This search asks at which biaxial strain in the (010) plane Nb2O5 (C2/m) reaches a volume per atom of 13.679 Å³, within 0.040 Å³. VASP with HSE06 supplies the values. The available runs use -2, -1, 0, +1 and +2 %, and nothing lies in between.

The search begins at 0 %, which gives 13.851 Å³. The current result is too high. Since stretching a crystal usually gives it more volume, the next run moves to -1 %, which gives 13.670 Å³. This meets the target of 13.679 Å³ within the tolerance, after two runs in total. An interpolation between the runs places exactly 13.679 Å³ at about -0.95 %.